## Progress on adjusting biaxial strain in the (001) plane to bring the in-plane stress of SnS (Pnma) to a target value

At which biaxial strain in the (001) plane does SnS (Pnma) reach an in-plane stress of 0.283 GPa, within 0.060 GPa? We settle this with r2SCAN calculations done in VASP 6.6.1. The setup allows runs at -1.6, -0.8, +0.8 and +1.6 % only, and nothing in between.

The first run, at -1.6 %, gives -0.621 GPa. Our current value was too low. Physics helps here: more stretching needs more tensile stress. That fixes the side of the next setting, -0.8 %, and the run there gave -0.300 GPa. A linear estimate from the two most recent runs gives about +0.65 %. The nearest available setting is +0.8 %, which yields 0.289 GPa. This result is inside the tolerance, so the search is complete.